Search over the biaxial strain in its plane for a target band gap in PtS2 (single layer)

The target is a band gap of 1.71 eV ± 0.01 eV for PtS2 (single layer). The biaxial strain in its plane is varied and each setting is evaluated with PBEsol in ABINIT. Calculations are available only at the following settings: 0, +1, +2 and +4 %.

The search starts at +1 %, giving 1.69 eV. Since the value is too low and its dependence on the setting is unknown, a second point at 0 % is calculated: 1.74 eV. The search ends without a match. Adjacent settings 0 % and +1 % bracket the target of 1.71 eV, yet both results fall outside the tolerance. The nearest result is 1.69 eV, from +1 %, and a straight line between the two reaches the target near +0.6 %.